For Zn3CdTe4 (Pm), which share of Zn replaced by Mg brings the mean nearest-neighbour distance to 2.66 Å, within 0.01 Å? Each trial is an LDA calculation in CP2K 2026.2. The available settings are 0, 33.3, 66.7 and 100 %. There are no runs at any other setting.

At 0 %, the result is 2.63 Å. Too low at an extreme setting means the search can only move one way. The next run uses 66.7 % and returns 2.70 Å. A straight line through the last two runs reaches the target at about 29 %. The nearest available setting is 33.3 %, which gives 2.66 Å. Inside the tolerance. The search finishes after three runs.